A density of 2.68 g/cm³, within 0.20 g/cm³, is sought among 15 crystals that contain lithium. Candidates are calculated one after another with SevenNet-0 in SevenNet. For all candidates, the mean atomic mass is known in advance. The values are as follows.

| candidate | mean atomic mass (u) |
|---|---|
| Li3LaBiP (P3m1) | 67 |
| Li3ClO (Pm-3m) | 14 |
| Li4BrCl3 (P4/mmm) | 27 |
| Li2Ga2SeS3 (C2) | 41 |
| LiFeSnO4 (I-4m2) | 35 |
| LiNbO3 (C2/c) | 30 |
| Li2TaBiO6 (R3) | 50 |
| LiAgS (half-Heusler) | 49 |
| Li2NbVO6 (Fm-3m) | 25 |
| Li2SnTe3 (Cc) | 86 |
| LiGa2Pt (Heusler) | 85 |
| Li3Ni (P6_3/mmc) | 20 |
| LiY3TeSeS3 (P-6) | 64 |
| LiTi2AlO6 (Pmm2) | 23 |
| LiGaW2O8 (P2/c) | 48 |

For crystals that contain lithium, earlier results link a higher mean atomic mass with a higher density in most cases. The choice of the next candidate followed this rule.

The search begins with LiFeSnO4, which gives 4.99 g/cm³.

This is too high. A crystal with a lower mean atomic mass is next. This is Li3ClO, with a mean atomic mass of 14 u. It gives 2.02 g/cm³.

The last two results define a straight line. It reaches the target near a mean atomic mass of 19 u. Li3Ni, with 20 u, is closest. It yields 2.38 g/cm³.

By a linear estimate, the target lies at a mean atomic mass of about 25 u. The nearest candidate left is Li2NbVO6 (25 u). It gives 3.65 g/cm³.

A straight line through the last two results puts the target at a mean atomic mass of about 21 u. Of the remaining candidates, LiTi2AlO6 comes nearest, with 23 u. It gives 2.79 g/cm³.

This crystal is therefore the one sought.